Locating a chosen electron affinity among films with (010) faces

The task is to find, among 10 films with (010) faces, one whose electron affinity is 4.29 eV within 0.07 eV. Candidates are calculated one by one with PBEsol, using GPAW 26.7.0. For every candidate the band gap is already known from earlier calculations. The table below collects these values.

| candidate | crystal structure | film | band gap (eV) |
|---|---|---|---|
| AgBi2S3Cl(010) | P2_1/m | 7.9 Å | 0.9 |
| InTe(010) | C2/m | 6.7 Å | 0.1 |
| KNa2Cl3(010) | Immm | 11.8 Å | 5.0 |
| Al3As2P(010) | Imm2 | 11.9 Å | 1.0 |
| LiGaS2(010) | Pna2_1 | 7.9 Å | 2.9 |
| GeSnS2(010) | Cm | 5.9 Å | 0.4 |
| YVPb2O6(010) | Amm2 | 6.2 Å | 2.3 |
| Hg2SeS(010) | Cm | 6.4 Å | 1.2 |
| MgZnO2(010) | C2/m | 4.5 Å | 0.2 |
| In4SbAsP2(010) | Cm | 8.6 Å | 1.0 |

Earlier results for films with (010) faces show that those with a larger band gap mostly have a smaller electron affinity. This trend guides the choice of candidates.

The first candidate is KNa2Cl3(010), whose electron affinity comes out at 1.47 eV.

Since the value falls short of the target, the search moves to GeSnS2(010), whose band gap of 0.4 eV is smaller. Its result is 3.96 eV.

With the last value too low, InTe(010) is taken next, as its band gap (0.1 eV) is smaller. The calculation yields 4.67 eV.

The linear estimate from the last two results is a band gap of about 0.3 eV. Closest to this among those left is MgZnO2(010) at 0.2 eV, giving 4.33 eV.

Here the target of 4.29 eV is met, and the crystal in question has been found after four runs.